The aim was to identify, among 11 crystals of space group C2, a crystal whose band gap equals 1.814 eV to within 0.100 eV. Calculations at the HSE06 level were run with VASP for one candidate at a time. Prior to these calculations, the structures were relaxed with PBE. The table below gives the previously known mean atomic mass of each candidate.

| candidate | mean atomic mass (u) |
|---|---|
| LiTaNbAgO6 | 48 |
| Al2Cu2TeSe3 | 68 |
| Li2TaNbO6 | 38 |
| Al2Ag2TeSe3 | 79 |
| Li4ZrPbO6 | 35 |
| HfSi3O8 | 33 |
| Li4AlGa2InO8 | 27 |
| Ga2AsP | 61 |
| Al2Au2TeSe3 | 102 |
| YScAl2In2N6 | 42 |
| Sc4SeS2O3 | 37 |

Earlier results for crystals of space group C2 show that those with a higher mean atomic mass mostly have a smaller band gap. This is used to guide the choice of candidates.

A first calculation for Sc4SeS2O3 gave 2.098 eV. Since the last result was too high, a candidate with a higher mean atomic mass was taken. For YScAl2In2N6 (42 u), 2.672 eV was obtained. The result for YScAl2In2N6 moved away from the target, contrary to the rule of thumb. The mean atomic mass is therefore not the only factor, and the search was continued. A result above the target was obtained, so LiTaNbAgO6 was selected, having a higher mean atomic mass of 48 u. The calculation gave 3.865 eV. For LiTaNbAgO6, the deviation from the target increased, in contradiction to the rule of thumb. Factors other than the mean atomic mass must contribute, and further candidates were considered. A result above the target was obtained, so Al2Ag2TeSe3 was selected, having a higher mean atomic mass of 79 u. The calculation gave 2.026 eV. A result above the target was obtained, so Al2Au2TeSe3 was selected, having a higher mean atomic mass of 102 u. The calculation gave 1.723 eV. The target of 1.814 eV is thus met within the tolerance, and the search is concluded after five runs.